# Finding the shear strain between [0001] and [1-100] that gives SiS2 (CdI2 type) a chosen minimum direct gap

We want to find the shear strain between [0001] and [1-100] at which SiS2 (CdI2 type) has a minimum direct gap of 2.37 eV, within 0.01 eV. To find it, we use calculations with r2SCAN, carried out in GPAW. The crystal structures were relaxed beforehand with HSE06+D3, a different method from the one used for these values. Calculations are available only at the following settings: 0, +2.25, +4.5 and +6.75 %.

We start at +6.75 % and obtain 2.28 eV.
Since the first run already sat at one end of the range of settings and its value was too low, the remaining candidates all lie on one side of it. Of these, +4.5 % comes next, and it gives 2.31 eV.
A linear estimate from the last two runs puts the target at about 0.0 %. The nearest setting we can use is 0 %, and it gives 2.37 eV.
That is close enough to 2.37 eV, and the search stops after three runs.